The question here concerns Hf3NbFe8 (P3m1): what strain along [0001] under uniaxial stress brings its density to 10.706 g/cm³, give or take 0.006 g/cm³? Calculations with SevenNet-l3i5, carried out in SevenNet 0.13.0, provide the answer. A run is possible at each of -1.6, -0.8, 0, +0.8 and +1.6 %, and these are the only settings we can use.

At 0 %, the initial run gives a value of 10.673 g/cm³.

The result up to this point is too low. It is known that stretching a crystal usually lowers its density, so the setting has to be shifted accordingly, and with -0.8 % the calculation gives 10.703 g/cm³.

That is within the tolerance around the target of 10.706 g/cm³, which brings the search to an end.